# The search for a given formation energy among crystals that contain titanium

Among 10 crystals that contain titanium, one with a formation energy of -1.734 eV/atom within 0.100 eV/atom is sought. Candidates are calculated one after the other with LDA using CP2K.

Previous calculations have established the mean nearest-neighbour distance of each candidate. The table below presents these values.

```
candidate    structure  mean nearest-neighbour distance (Å)
TiS          NiAs type                               2.4277
Sc2Ti2O7          C2/m                               1.8549
Zr2TiO6          P-3m1                               2.0890
TiO2             Fd-3m                               1.7911
TiMoS4           P-6m2                               2.3895
MgTiO3            Pnma                               1.9531
KTiPCl             R3m                               2.6316
TiAl3       Cu3Au type                               2.7563
Ti4AlSnC2        P-6m2                               2.2834
Ti5NiSiPbB          Pm                               2.3947
```

Earlier results for crystals that contain titanium show that those with a larger mean nearest-neighbour distance mostly also have a higher formation energy. This tendency guides the choice of candidates here.

Starting with TiO2, the calculated formation energy is -3.167 eV/atom.

This value is too low, so a crystal with a larger mean nearest-neighbour distance is considered next: Zr2TiO6, whose mean nearest-neighbour distance is 2.0890 Å. It gives -3.582 eV/atom.

Against the expected tendency, Zr2TiO6 takes the value further from the target. Evidently, the mean nearest-neighbour distance does not determine the outcome on its own. To raise the result, a candidate with a larger mean nearest-neighbour distance is selected, namely KTiPCl (2.6316 Å). It yields -1.137 eV/atom.

A straight line through the last two results places the target at a mean nearest-neighbour distance of about 2.4991 Å. Of the remaining candidates, TiS comes nearest, with 2.4277 Å, and it gives -1.778 eV/atom.

As this value is within the tolerance of the target, the search is concluded, and this crystal is the one sought.